Sought is the crystal among 9 crystals that contain tin with a formation energy of -3.06 eV/atom, within 0.09 eV/atom. The formation energy is calculated one candidate at a time with HSE06 in VASP 6.6.1.

Values of mean nearest-neighbour distance already calculated for the candidates are collected in the following table.

| candidate | structure | mean nearest-neighbour distance (Å) |
|---|---|---|
| ZnBeGeSnP4 | I-4 | 2.2821 |
| Zr2TiSnO8 | C222 | 2.0009 |
| Be2SiSnSbAs3 | P1 | 2.3359 |
| Au3Sn | Fm-3m | 2.9205 |
| Zn3Sn | Cu3Au type | 2.9549 |
| MgSnBiP | I2_12_12_1 | 2.6419 |
| ScTaSn2O6 | Fm-3m | 2.1619 |
| ZrGe2SnO6 | P4/mmm | 2.1740 |
| ZnSnO3 | R-3 | 2.0358 |

Earlier results for crystals that contain tin show that those with a larger mean nearest-neighbour distance mostly have a higher formation energy. This is used to guide the choice of candidates.

The first candidate is MgSnBiP, with a formation energy of -0.17 eV/atom.

Since the value is too high, Zr2TiSnO8 is calculated next for its smaller mean nearest-neighbour distance of 2.0009 Å. The result is -3.02 eV/atom.

This crystal is therefore the one that was sought, and the search ends.